Question: which of the 8 films that contain tellurium has an electron affinity of 3.8 eV, within 0.1 eV? I calculate the electron affinity with RPBE in GPAW, one candidate at a time. I did not relax the structures with the method used for these numbers. They were relaxed with PBE first. Table of band gap for the candidates, taken from earlier calculations:

```json
[
  {"candidate": "SnPbTe2(110)", "crystal structure": "P4/mmm", "film": "13.0 Å", "band gap (eV)": 0.758},
  {"candidate": "InCuTe2(11-20)", "crystal structure": "P3m1", "film": "6.6 Å", "band gap (eV)": 0.510},
  {"candidate": "TeO3(100)", "crystal structure": "Pnma", "film": "7.9 Å", "band gap (eV)": 0.587},
  {"candidate": "MgCd2Te3(11-20)", "crystal structure": "P3m1", "film": "9.3 Å", "band gap (eV)": 1.807},
  {"candidate": "AlCuTe2(110)", "crystal structure": "I-42d", "film": "10.8 Å", "band gap (eV)": 0.988},
  {"candidate": "Pb2TeSe(11-20)", "crystal structure": "R-3m", "film": "4.5 Å", "band gap (eV)": 1.413},
  {"candidate": "Ge3TeSeS(010)", "crystal structure": "Cm", "film": "4.0 Å", "band gap (eV)": 1.120},
  {"candidate": "Ge2Sn2Te3Se(010)", "crystal structure": "Cm", "film": "10.8 Å", "band gap (eV)": 0.696}
]
```

My choice follows earlier results for films that contain tellurium, in which a larger band gap mostly came with a smaller electron affinity.

The first crystal I calculate is AlCuTe2(110), with an electron affinity of 4.0 eV.

Above target, so I go to Ge3TeSeS(010), with a larger band gap of 1.120 eV, and get 3.8 eV.

This is the crystal sought. Search finished after two runs.